The transverse strain of BaSi2 (CdI2 type) depends on the strain along [11-20] under uniaxial stress. Target: 0.22 %, tolerance 0.05 %. Each run is a PBEsol calculation in GPAW. The run grid is fixed at -1.6, -0.8, +0.8 and +1.6 %. Points between these settings cannot be run.

Run 1 at +1.6 % gives -0.52 %. The value so far is too low. Since a crystal that is stretched in one direction usually shrinks across it, the next setting is +0.8 %. It gives -0.26 %. The last two points, joined by a straight line, hit the target near -0.68 %. Next run: -0.8 %. Result: 0.24 %. This falls within the tolerance, and the search is done.